One at a time, 12 crystals of space group Cc are calculated with PBE in SIESTA until one has a band gap of 1.75 eV, within 0.10 eV.

Earlier calculations supply the following values of volume per atom:

<table>
<tr><th>candidate</th><th>volume per atom (Å³)</th></tr>
<tr><td>GaIn2P3</td><td>24.9</td></tr>
<tr><td>GaIn2N3</td><td>14.8</td></tr>
<tr><td>AlGa2N3</td><td>11.5</td></tr>
<tr><td>ScAl3N4</td><td>11.6</td></tr>
<tr><td>SiCO4</td><td>12.1</td></tr>
<tr><td>GeCO4</td><td>12.4</td></tr>
<tr><td>TaNb3P4</td><td>16.0</td></tr>
<tr><td>NbSbO5</td><td>12.4</td></tr>
<tr><td>InAgTeS</td><td>30.4</td></tr>
<tr><td>LiAsSe2</td><td>22.6</td></tr>
<tr><td>GaIn2Sb3</td><td>34.7</td></tr>
<tr><td>GaIn2As3</td><td>28.0</td></tr>
</table>

The choice is guided by earlier results for crystals of space group Cc: where the volume per atom is larger, values of band gap are mostly lower.

1. First comes TaNb3P4, which gives 0.00 eV.
2. The value is too low, so AlGa2N3 is tried next for its smaller volume per atom of 11.5 Å³. It gives 2.35 eV.
3. The value is too high, so GaIn2N3 is tried next for its larger volume per atom of 14.8 Å³. It gives 0.18 eV.
4. That is too low, so a crystal with a smaller volume per atom comes next: ScAl3N4, with 11.6 Å³. It gives 3.69 eV.
5. This is above the target. A candidate with a larger volume per atom should help, and NbSbO5 has one, at 12.4 Å³. Its result is 1.71 eV.

This crystal is the one looked for, found after five runs.